## Which strain along [0001] under uniaxial stress gives AlN (wurtzite) the wanted transverse strain

The target is a transverse strain of -0.130 % for AlN (wurtzite), within 0.030 %, and the setting to find is the strain along [0001] under uniaxial stress. The runs used PBE in Quantum ESPRESSO. The available settings for runs are -1.6, -0.8, +0.8 and +1.6 %, and no others.

I started at -1.6 %, which gives 0.331 %.

The value so far is too high. Since a crystal that is stretched in one direction usually shrinks across it, the next run was -0.8 %, which gave 0.160 %.

The linear estimate from the last two runs is about +0.56 %. The closest setting available is +0.8 %, giving -0.151 %.

This meets the target of -0.130 % within the tolerance, and the search stops after three runs.